Which share of Se replaced by S gives In2TeSe (single layer) a mean nearest-neighbour distance of 2.6957 Å, within 0.0040 Å? Runs with MACE-MPA-0+D3(BJ) in MACE settle the question. Calculations are available only at the following settings: 0, 33.3, 66.7 and 100 %.

The first run, at 100 %, gives 2.6463 Å. Since the first run sat at the edge of the available settings and fell short, the next run uses 33.3 % from the remaining side. The result is 2.6981 Å. The value falls inside the tolerance around the target, 2.6957 Å, and the search ends. Interpolation between the runs places exactly 2.6957 Å at about 36.4 %.